Density of B4SbP3 (P-43m) and the biaxial strain in the (110) plane required for a given value

The density of B4SbP3 (P-43m) is to be brought to 3.84 g/cm³, within 0.01 g/cm³, by adjusting the biaxial strain in the (110) plane. Each run is a PET-OMat-S calculation in UPET. Runs can be performed only at 0, +1, +2 and +3 %.

Starting at 0 %, one obtains 4.04 g/cm³. The value so far is too high. Since stretching a crystal usually lowers its density, the next setting is +1 %, which gives 3.97 g/cm³. Drawing a straight line through the two latest results gives roughly +2.9 %. The run is made at +3 %, the nearest available, and returns 3.84 g/cm³. That result lies within the tolerance, and the search is complete.